The aim was to find the strain along [110] under uniaxial stress that brings the volume per atom of Ni (fcc) to 10.31 Å³, within 0.01 Å³. The calculations used PBEsol in VASP. No setting other than -2.25, -1.5, -0.75 and 0 % is accessible to the calculations.

The initial run at 0 % resulted in 10.38 Å³.

So far the result is too high. It is known that stretching a crystal usually gives it more volume. The search therefore moves to -1.5 %. There the value is 10.31 Å³. This meets the tolerance. In total, the search required two runs.